### Matching a wanted minimum direct gap among crystals that contain tin

Which of 8 crystals that contain tin has a minimum direct gap of 1.071 eV, to within 0.070 eV? We calculate the minimum direct gap with HSE06 in VASP, one candidate at a time. The crystal structures used here had been relaxed beforehand with PBE. Before any calculation, we already know the mean atomic mass of each candidate, as listed below.

\begin{tabular}{lrr}
\hline
candidate & structure & mean atomic mass (u) \\
\hline
Zr2HfSnO8 & I-42m & 50.64 \\
Sr3SnO & Pm-3m & 79.51 \\
InCo3SnS2 & R-3m & 67.78 \\
GeSn5N8 & Pm & 55.59 \\
CaTi2SnO6 & P4/mmm & 35.05 \\
Tl2SnPbICl5 & Pmmm & 103.88 \\
SnSeS & Imma & 76.58 \\
Si2Ge3Sn & Imm2 & 65.46 \\
\hline
\end{tabular}

We let earlier results for crystals that contain tin guide the choice. In those, a higher mean atomic mass mostly came with a smaller minimum direct gap.

The search opens with GeSn5N8. Its minimum direct gap is 1.321 eV. Too high, then, and so the next candidate should have a higher mean atomic mass. We take Si2Ge3Sn (65.46 u) and find 1.010 eV. This is the crystal we were looking for, and the search ends here after two runs.